The target was an effective hole mass of 1.08 mₑ, within 0.04 mₑ, among 13 crystals of three elements. Each candidate was calculated separately with revPBE in FLEUR MaX-R8.1. Before these calculations, all structures had been relaxed using PBEsol.

The band gap of each candidate was known from earlier calculations and is listed in the table below.

\begin{tabular}{lr}
\hline
candidate & band gap (eV) \\
\hline
K4Br3Cl (Im-3m) & 4.6 \\
CaBe2P2 (P-3m1) & 0.8 \\
Ag4SO (P-43m) & 0.9 \\
ScAlO3 (R3c) & 4.8 \\
Au4SO (P-43m) & 1.2 \\
Zn3CdTe4 (Cm) & 1.2 \\
Mg4HfN4 (P-43m) & 2.5 \\
Li4SeS (R-3m) & 3.1 \\
Ca4Te3S (Pm-3m) & 1.7 \\
AlBN2 (R-3m) & 2.7 \\
Cs2TeCl6 (Fm-3m) & 2.7 \\
NaLi5Sb2 (P3m1) & 0.7 \\
ScInN2 (R3m) & 1.4 \\
\hline
\end{tabular}

For crystals of three elements, earlier results showed that the effective hole mass was mostly larger where the band gap was larger. The search made use of this.

1. The first candidate, Ca4Te3S, gave an effective hole mass of 0.34 mₑ.
2. This was too low, so a crystal with a larger band gap came next: AlBN2, with 2.7 eV. It gave 0.68 mₑ.
3. Since the value was below the target, the search moved to a larger band gap with Li4SeS, at 3.1 eV, which gave 0.65 mₑ.
4. Against the rule of thumb, the result for Li4SeS lay further from the target than before. The band gap thus did not account for everything, and the search proceeded. A result that low called for a larger band gap. The next candidate, K4Br3Cl, with a band gap of 4.6 eV, gave 1.07 mₑ.

The result matched the target of 1.08 mₑ within the tolerance, so this crystal was the one sought.